For BAs (zinc blende), we look for the biaxial strain in the (111) plane that gives a mean nearest-neighbour distance of 2.007 Å, accepting a deviation of 0.002 Å. The runs are done with tblite at the GFN1-xTB level. No settings other than -2.4, -1.2, 0, +1.2 and +2.4 % can be used for a run.

At 0 %, the first calculation gives 2.039 Å. Known from physics: stretching a crystal usually moves its atoms apart. With the current value too high, the search moves to -2.4 % and obtains 2.006 Å. The target is reached within the tolerance after two runs, and the search is complete. An interpolation between the runs places the exact value of 2.007 Å at about -2.33 %.